### Worked example: which biaxial strain in the (001) plane yields the wanted mean nearest-neighbour distance for AlPS4 (P-42c)

Our target is a mean nearest-neighbour distance of 2.1173 Å for AlPS4 (P-42c), with a tolerance of 0.0006 Å. The quantity to vary is the biaxial strain in the (001) plane. Calculations are done with rev-vdW-DF2 in CP2K 2026.2. The calculations are limited to the settings 0, +1, +2 and +3 %.

We begin at 0 %. The result is 2.1133 Å. The value so far is too low. We know that stretching a crystal usually moves its atoms apart. This tells us which side to search. The next setting is +2 %, and it gives 2.1212 Å.

A straight line through the last two runs reaches the target at about +1.0 %. The nearest available setting is +1 %. It gives 2.1171 Å. This is within the tolerance. The search ends here.